Here the question is which of 11 crystals of space group P2/m reaches a formation energy of -0.915 eV/atom, within 0.050 eV/atom. We answer it by calculating one candidate after another with r2SCAN+D3(BJ) in GPAW. The known mean atomic mass of the candidates is collected in the following table.

```
candidate,mean atomic mass (u)
ZrHfTi2Te8,115.5
GaCuI4,106.8
ZrHfNb2Se8,90.6
Pt2Se3S,109.9
ZrHfTi2Se8,83.1
TaReMo2S8,68.0
Hf3TiS8,70.0
TaPtTe4,147.7
ZrPtSn2Se8,96.3
Zr3TaTe8,123.0
ZrHfTi2S8,51.8
```

The choice follows a trend from earlier results for crystals of space group P2/m: those with a higher mean atomic mass mostly have a higher formation energy. First in line is ZrHfTi2S8, with a calculated formation energy of -1.718 eV/atom. Too low, so we pick a crystal with a higher mean atomic mass. The choice is ZrHfNb2Se8, at 90.6 u, which gives -1.228 eV/atom. The linear estimate from the two latest results points to a mean atomic mass near 115.4 u. The closest remaining candidate is ZrHfTi2Te8, at 115.5 u, which yields -0.920 eV/atom. With this result, the search has found the crystal it looks for.